The question is which share of Ca replaced by Sr gives Ca3AsBr3 (Pm-3m) a formation energy of -1.8716 eV/atom, with a tolerance of 0.0009 eV/atom. PET-OMat-S calculations in UPET settle it. The available settings are 0, 33.3, 66.7 and 100 %. No other setting can be run.

First, 100 %: the run gives -1.9276 eV/atom. The first run used the setting at one end of the range, and its result was too low. Only settings on one side remain, so the next run used 33.3 %, which gave -1.8736 eV/atom. Still short of the target in the right direction, the search continues at 0 %. It gives -1.8713 eV/atom. Since the result is within the tolerance, the search ends. By interpolation between runs, the exact value -1.8716 eV/atom corresponds to about 4.3 %.